This brief seeks the biaxial strain in the (001) plane that brings the volume per atom of MgAuSb (half-Heusler) to 21.92 Å³ within 0.03 Å³, using TM in VASP. Runs can be performed only at -2, -1, 0, +1 and +2 %.

At −1 %, the first result is 22.05 Å³. The value so far is too high. Since stretching a crystal usually gives it more volume, the next setting is −2 %, which gives 21.91 Å³. That meets the target of 21.92 Å³ within the tolerance, and the search stops after two runs.